At which pressure does the density of GaInN2 (P4/mmm) reach 7.807 g/cm³, within 0.040 g/cm³? Calculations with TPSS in VASP 6.6.1 answer this. We are restricted to runs at 0, 5, 10 and 20 GPa.

Starting at 0 GPa, we obtain 7.702 g/cm³. The value so far is too low. Since pressure raises the density, the next setting to try is 10 GPa, which gives 8.082 g/cm³. The linear estimate from the last two runs is about 2.8 GPa. The closest setting we can use is 5 GPa, and there the result is 7.899 g/cm³. The settings 0 GPa and 5 GPa are neighbours, and the target of 7.807 g/cm³ lies between their results, but neither result is within the tolerance. The closer of the two is 5 GPa, with 7.899 g/cm³. A straight line between the two results reaches the target at about 2.7 GPa.